Using PBE in GPAW 26.7.0, I looked for the biaxial strain in the (001) plane at which the mean nearest-neighbour distance of HfTiGe2 (Pmma) equals 2.7166 Å to within 0.0040 Å. I could only run the calculations at -1.5, -0.75, 0, +0.75 and +1.5 %, so the answer has to come from those settings.

My first run, at +0.75 %, gives 2.7258 Å. So far the value was too high. It is well established that stretching a crystal usually moves its atoms apart, so the next setting to try was 0 %, and it gave 2.7054 Å. In the end no setting did the job. 0 % and +0.75 % are neighbours in the range, and the target of 2.7166 Å lies between their results, but neither lands within the tolerance. The closer of the two is +0.75 %, with 2.7258 Å. A straight line between them would reach the target at about +0.41 %.